Shear strain between [010] and [001] needed to reach a target band gap in Al3Ga2InAs6 (Pm)

Using HSE06@PBE in GPAW, we determine at which shear strain between [010] and [001] the band gap of Al3Ga2InAs6 (Pm) comes to 1.474 eV, within 0.005 eV. Before these calculations, the structures had been relaxed with another method, PBEsol. Calculations are available only at the following settings: 0, +1.5, +3 and +4.5 %.

At 0 %, the starting point, the result is 1.487 eV.
The search began at one boundary of the settings, where the value proved too high. Moving to the only side left, it tries +3 % and finds 1.435 eV.
The runs at 0 % and +3 % lie on either side of the target. At +1.5 %, between them, the value is 1.472 eV.
This is close enough to 1.474 eV to stop, after three runs in total.